For La2O3 (P-3m1), the shear strain between [1-100] and [11-20] is sought at which the band gap comes to 3.731 eV, with a tolerance of 0.010 eV. Each run uses PBE as implemented in FLEUR. Before these calculations, all structures were relaxed with PBEsol. The available runs are restricted to the settings 0, +2.25, +4.5 and +6.75 %.

Starting at +6.75 %, the calculation returns 3.670 eV. Because the initial run was made at the extreme setting and its value was too low, the search could continue in one direction only. At +2.25 % the value is 3.799 eV. From the last two runs, a linear estimate puts the target at approximately +4.6 %. The next run is therefore at +4.5 %, the nearest setting available, and gives 3.735 eV. This lies within the tolerance, and the search is complete after three runs.